## Search over pressure for a target lattice parameter b in AlBiO3 (Pmm2)

For AlBiO3 (Pmm2), the goal is a lattice parameter b of 3.90 Å within 0.01 Å, and the pressure that gives it is sought through MACE-MPA-0 calculations in MACE. Only the settings 0, 3, 6 and 12 GPa were available for the runs.

The first run, at 0 GPa, gives 3.97 Å.
It is known that pressure usually shortens the lattice parameters. With the current value too high, this points to 6 GPa, and the result there is 3.90 Å.
With this value inside the tolerance, the search stops after two runs.